Searching films with (11-20) faces that contain phosphorus for a target ionisation energy

Among 13 films with (11-20) faces that contain phosphorus, we seek one whose ionisation energy is 5.37 eV, to within 0.03 eV. Runs in VASP with HSEsol give the ionisation energy candidate by candidate. Structure relaxation precedes these calculations and uses PBE. From earlier calculations, the candidates have the following band gaps:

```
candidate         crystal structure                    film  band gap (eV)
AlIn2As2P(11-20)               P3m1                   8.4 Å          1.857
AlGaPN(11-20)                   R3m                   7.1 Å          1.760
In3SbAsP(11-20)                P3m1                   6.6 Å          1.033
HgSnPN(11-20)                  P3m1                   7.9 Å          1.272
AlB2P3(11-20)                  P3m1                   3.4 Å          2.259
Al2InP2N(11-20)                P3m1                   5.6 Å          1.398
B2PN(11-20)                     R3m                   5.8 Å          2.017
In2AsP(11-20)                   R3m                   8.6 Å          1.596
Al5As4P(11-20)                  R3m                   8.0 Å          1.837
Al5AsP4(11-20)                  R3m                   7.9 Å          1.993
Ga4SbAsP2(11-20)                  –  8 Å, As at the surface          1.815
BaYbPBr(11-20)                  R3m                   6.7 Å          1.282
Al3As2P(11-20)                 P3m1                  10.0 Å          1.482
```

Earlier results for films with (11-20) faces that contain phosphorus show a trend: the band gaps and ionisation energies mostly rise together. This trend steers the choice of the next candidate. The first calculation treats Ga4SbAsP2(11-20) and yields 5.58 eV. That is too high, so the next candidate has a smaller band gap: AlGaPN(11-20), at 1.760 eV. It gives 5.94 eV. The rule of thumb fails for AlGaPN(11-20), whose result lies further from the target. Other factors than the band gap matter too. Since the value is too high, we choose Al3As2P(11-20), whose band gap is smaller at 1.482 eV. Its result is 5.96 eV. Contrary to the guide, the result for Al3As2P(11-20) drifts from the target. The band gap is only part of the picture. Since the value is too high, we choose HgSnPN(11-20), whose band gap is smaller at 1.272 eV. Its result is 5.75 eV. Since the value is too high, we choose In3SbAsP(11-20), whose band gap is smaller at 1.033 eV. Its result is 5.37 eV. The value falls within the tolerance, which makes this the crystal the search looks for.